Searching crystals of space group I-4 that contain selenium for a target effective electron mass

This search goes through 10 crystals of space group I-4 that contain selenium to find one with an effective electron mass of 0.196 mₑ within 0.004 mₑ. Candidates are calculated one by one using PBEsol in VASP.

Here are the minimum direct gaps of the candidates, all from earlier calculations.

| candidate | minimum direct gap (eV) |
|---|---|
| Mg5Te4Se | 2.3 |
| Na2AlBSe4 | 2.5 |
| GaAuSiSe4 | 1.1 |
| In2CdSe4 | 0.9 |
| Al2CuAuSe4 | 0.5 |
| GeSnSe4 | 1.1 |
| MgAlGaSe4 | 2.2 |
| Al2CdSe4 | 2.0 |
| ZnIn2Se4 | 0.9 |
| Ga2CdSe4 | 1.4 |

We can use a trend from earlier results here. For crystals of space group I-4 that contain selenium, those with a larger minimum direct gap mostly also have a larger effective electron mass.

The search begins with Na2AlBSe4. Its effective electron mass is 0.217 mₑ.

To bring the result down, we choose MgAlGaSe4, whose minimum direct gap of 2.2 eV is smaller. Its result is 0.194 mₑ.

This is the one we were looking for, found after two runs.